The question is which biaxial strain in the (0001) plane gives TaAs (WC type) a density of 12.773 g/cm³, to within 0.050 g/cm³. I answered it with PET-MAD-S 1.6 calculations in UPET. Runs are only available at -3, -1.5, 0, +1.5 and +3 %.

The first run, at -1.5 %, gives 12.494 g/cm³.

So far the result is too low. Because stretching a crystal usually lowers its density, the setting moves to -3 %, which gives 12.749 g/cm³.

This is within the tolerance, and the search is done.